**Exercise: tuning the volume per atom of Mg3Al2N4 (C2/c) through the share of Mg replaced by Zn**

Exercise: find the share of Mg replaced by Zn for which the volume per atom of Mg3Al2N4 (C2/c) equals 11.09 Å³ to within 0.04 Å³. We use PBEsol, as implemented in VASP. The allowed settings are 0, 16.7, 50, 83.3 and 100 %, and no others.

The first run is at 0 %. It gives 10.80 Å³. A first result below the target at the outermost setting leaves only one direction open. The search therefore turns to 50 % and finds 11.18 Å³. The results at 0 % and 50 % bracket the target. The next run is at 16.7 %, between the two. This gives 11.07 Å³. The value matches the target within the tolerance. The search is complete after three runs.